# A crystal with a set ionisation energy, chosen from films that contain lead

Among 11 films that contain lead, the aim is to find a crystal with an ionisation energy of 5.7 eV, within 0.1 eV. The calculations use PBEsol in GPAW and treat one candidate at a time. The table below collects the band gap of the candidates, as found in earlier calculations.

| candidate | crystal structure | film | band gap (eV) |
|---|---|---|---|
| Cd2PbS3(100) | Imm2 | 4.2 Å | 2.451 |
| CsPbI3(010) | Pnma | 7.1 Å | 2.469 |
| GeSnPb3C3(11-20) | P3m1 | 7.9 Å | 0.370 |
| PbSO3(001) | Pnma | 6.8 Å | 3.409 |
| Ge2SnPb3Te6(110) | – | 10 Å, Ge at the surface | 0.363 |
| SrHf2PbO6(100) | I-42m | 8.6 Å | 2.888 |
| Pb4TeSe2S(100) | I4/mmm | 12.3 Å | 0.684 |
| Sn2PbSe3(11-20) | P-3m1 | 8.5 Å | 0.679 |
| ZnPbPF(100) | P4/nmm | 5.9 Å | 0.761 |
| Pb5SeS4(010) | Immm | 5.9 Å | 1.331 |
| Sn2PbTe2Se(11-20) | P3m1 | 4.4 Å | 0.971 |

Since earlier results for films that contain lead show a larger band gap mostly going with a higher ionisation energy, the band gap is used to guide the choice.

The search starts with Pb4TeSe2S(100), which gives an ionisation energy of 4.2 eV. This is too low, so a crystal with a larger band gap is next: SrHf2PbO6(100), whose band gap is 2.888 eV. It gives 5.7 eV. With this, the search has found the crystal it was looking for after two runs.